The task is to find, among 9 crystals of space group P4/mmm that contain selenium, one with a density of 6.8 g/cm³, to within 0.1 g/cm³. Each candidate needs its own PET-OMat-S calculation in UPET 0.3.1.

The table gives the mean atomic mass, already known, for every candidate.

| candidate | mean atomic mass (u) |
|---|---|
| AlSnAsSe | 74.9 |
| Sn4Te2SeS | 105.1 |
| Mg2TeSe | 63.8 |
| La2SeS | 97.2 |
| AlGeAsSe | 63.4 |
| AlPbAsSe | 97.0 |
| Cd2TeSe | 107.8 |
| Sn4Se3S | 93.0 |
| Ca2TeSe | 71.7 |

Earlier results for crystals of space group P4/mmm that contain selenium show that a higher mean atomic mass mostly goes with a higher density. We use this to choose the next candidate.

1. First you compute Mg2TeSe and get 4.4 g/cm³.
2. The result lies below the target. You move to a higher mean atomic mass and pick Cd2TeSe (107.8 u), which yields 6.8 g/cm³.

The value is close enough to 6.8 g/cm³, so this crystal is the answer.